## Choosing the biaxial strain in the (0001) plane that gives La2SnPbO6 (R-3) a wanted band gap

The task is to find the biaxial strain in the (0001) plane that gives La2SnPbO6 (R-3) a band gap of 2.27 eV. The result may differ from the target by 0.01 eV. Each run uses PBEsol in VASP. The only settings that can be computed are -1, 0, +1 and +2 %.

At 0 %, the first run gives 2.35 eV.
This value is too high. One run does not show which way to go. A second run is therefore made at +1 %. It gives 2.31 eV.
Drawing a straight line through the last two results gives about +2.0 % for the target. The nearest setting available is +2 %. It yields 2.27 eV.
That meets the target of 2.27 eV. No further runs are needed.